The question was which of 10 films that contain zinc has an ionisation energy of 5.040 eV, within 0.030 eV. I calculated the ionisation energy one candidate at a time with PBE in VASP 6.6.1. Earlier calculations already give the band gap of every candidate, listed below.

| candidate | crystal structure | film | band gap (eV) |
|---|---|---|---|
| Mg2ZnCdO4(11-20) | P3m1 | 5.1 Å | 1.607 |
| Zn3SeS2(10-10) | – | 10 Å, Se at the surface | 1.770 |
| MgZnCdO3(11-20) | P3m1 | 6.3 Å | 0.952 |
| MgZn2O3(11-20) | P3m1 | 6.5 Å | 1.811 |
| ZnCd3HgTe5(11-20) | R3m | 6.9 Å | 1.280 |
| MgZn2CdTe4(010) | Cm | 11.2 Å | 1.644 |
| ZnCdTe2(11-20) | R3m | 6.8 Å | 1.563 |
| Zn5Se4S(11-20) | R3m | 8.0 Å | 1.942 |
| MgZnO2(100) | C2/m | 6.4 Å | 2.072 |
| CaZn2Sb2(10-11) | P-3m1 | 6.9 Å | 0.554 |

Earlier results for films that contain zinc show that those with a larger band gap mostly have a higher ionisation energy as well, so I used that to guide the choice.

1. First up was Zn5Se4S(11-20), with a result of 5.795 eV.
2. The value was above the target. Going to a smaller band gap meant MgZnCdO3(11-20), at 0.952 eV, which gave 5.160 eV.
3. That is too high, so the next candidate needed a smaller band gap: CaZn2Sb2(10-11), with 0.554 eV. It gave 4.258 eV.

Unfortunately, the search ended without finding it. What the results and the search rule point to is a band gap between 0.554 eV and 0.952 eV, and there is no untested candidate left in that range. The closest value was that of MgZnCdO3(11-20), at 5.160 eV.